Among 14 crystals of four elements, I looked for one with an effective electron mass of 1.9 mₑ within 0.1 mₑ, calculating the effective electron mass with PBE in SIESTA for one candidate at a time. The minimum direct gap of every candidate is known from earlier calculations and is given in the following table.

```
candidate	structure	minimum direct gap (eV)
YAlAsP	R3m	1.562
Ca2ZrTiO6	Fm-3m	2.410
SiGe4SnN8	R3m	1.264
NaCuH2S2	Pccm	1.755
Li2Mg2Pb2O5	P-3m1	0.740
LuScSi2O7	C2	4.707
Cd2SiSnN4	Pc	0.667
LiNb2AgO6	R3	2.568
CaSnBi2O6	R-3	2.517
CaSnB2O6	R-3	3.906
LiLaW2O8	I-4	4.023
La4SeSO4	P2/m	2.916
Sr2ZrHfO6	Amm2	3.814
Al2GaIn4P7	R3m	0.755
```

Among crystals of four elements, a larger minimum direct gap has in earlier calculations mostly gone together with a larger effective electron mass, and I relied on this to choose the next candidate.

1. I started the search with Ca2ZrTiO6, whose effective electron mass came out as 0.6 mₑ.
2. The result lies below the target, which calls for a larger minimum direct gap. I took LuScSi2O7, at 4.707 eV, and its calculation gave 2.3 mₑ.
3. A linear estimate from the last two results places the target near a minimum direct gap of 4.167 eV. The nearest remaining candidate is LiLaW2O8, with 4.023 eV, which gave 1.9 mₑ.

This crystal is therefore the one I was looking for.